**Search among crystals of space group P2 for a given minimum direct gap**

Goal: which of 13 crystals of space group P2 has a minimum direct gap of 4.45 eV, within 0.10 eV? Minimum direct gap calculated one candidate at a time, with LDA in VASP. Below is the formation energy for every candidate, taken from earlier calculations.

```
candidate,formation energy (eV/atom)
HfSiSnO6,-2.715
TaNbIn2O8,-2.688
LaYTa2O8,-3.644
SiSnCO6,-1.930
WSiGeO6,-2.162
NbVIn2O8,-2.498
ZrSiGeO6,-2.806
MgCdW2O8,-2.483
NbIn2SbO8,-2.267
ZnCdW2O8,-2.216
YScTa2O8,-3.612
SiSnPbO6,-1.733
SiGeSnO6,-2.154
```

For crystals of space group P2, a higher formation energy mostly goes with a smaller minimum direct gap. That is from earlier results. We use it to pick the next candidate.

Run 1 is SiGeSnO6. Its minimum direct gap comes out at 2.95 eV. This is below the target, so a crystal with a lower formation energy is next: ZrSiGeO6, with -2.806 eV/atom. It gives 4.59 eV. From the last two results, a straight line points to a formation energy of about -2.750 eV/atom. Ran HfSiSnO6 (-2.715 eV/atom): 3.46 eV. Search stopped. The results so far and the search rule say the wanted crystal should have a formation energy between -2.806 eV/atom and -2.715 eV/atom. No untried candidate falls in that range. Closest result: ZrSiGeO6, with 4.59 eV.